We wanted to find the biaxial strain in the (001) plane at which BaSn2PbO6 (Amm2) had a density of 7.981 g/cm³, give or take 0.010 g/cm³. For that we ran r2SCAN in the unnamed code. Only the settings -1, -0.5, 0, +0.5 and +1 % are admissible for the calculations.

To begin with we ran at 0 %, and the result was 8.087 g/cm³.

At this point the value was too high. We knew that stretching a crystal usually lowers its density, so we moved to +0.5 %, which gave 8.033 g/cm³.

Joining the last two results with a straight line pointed to about +0.98 % for the target. The run at +1 %, the nearest available setting, gave 7.979 g/cm³.

That met the target. At +1 % we had 7.979 g/cm³, close enough to 7.981 g/cm³, after three runs.

The runs we described are gathered here in the order in which we carried them out.

| strain (%) | density (g/cm³) |
|---|---|
| 0 | 8.087 |
| 0.5 | 8.033 |
| 1 | 7.979 |